The task is to find the shear strain between [0001] and [1-100] at which Ru (hcp) has a minimum optical phonon frequency of 178.89 cm⁻¹, within 0.50 cm⁻¹. Each trial is a MACE-MPA-0 calculation in MACE 0.3.16. Runs are available at 0, +1.12, +2.25 and +3.38 % only, so the answer must be sought among these settings.

At 0 % the calculation gives 180.26 cm⁻¹. The opening run, at an extreme setting, gave too high a value. That leaves settings on a single side. Next is +1.12 %, with a result of 178.61 cm⁻¹. That result is close enough to the target of 178.89 cm⁻¹, and the search ends after two runs. Interpolated between the runs, the setting for exactly 178.89 cm⁻¹ comes out at about +0.93 %.